## The mean nearest-neighbour distance of LaSc3O6 (Imm2) as a function of the biaxial strain in the (010) plane

To find out at which biaxial strain in the (010) plane the mean nearest-neighbour distance of LaSc3O6 (Imm2) equals 2.088 Å to within 0.001 Å, a series of PBEsol calculations was run in VASP 6.6.1. Only the settings -1, -0.5, 0, +0.5 and +1 % were available for the runs.

At 0 %, the first calculation gives 2.084 Å. Physics gives a clear hint here: stretching a crystal usually moves its atoms apart. With the value too low, the next setting to try was +1 %, and it produced 2.094 Å. A linear estimate from the last two runs puts the target near +0.40 %, so I chose the nearest available setting, +0.5 %, where the result is 2.090 Å. Neither 0 % nor +0.5 % meets the tolerance, although the target of 2.088 Å lies between their results and the two settings are neighbours. The closest result is 2.090 Å, from +0.5 %. Drawing a straight line between both results gives about +0.33 % for the target.